This search concerns CaVO3 (cubic perovskite). We want the pressure at which its mean nearest-neighbour distance is 2.0387 Å, within 0.0010 Å. All runs use r2SCAN in VASP. Pick the setting from this list: 3, 6, 9 and 12 GPa. Other values cannot be run.

Run 1 is at 6 GPa. We get 2.0276 Å.

With 3 GPa we get 2.0384 Å. We chose this setting because the last value was too low and pressure usually brings the atoms closer together. That meets the target of 2.0387 Å. No more runs are needed.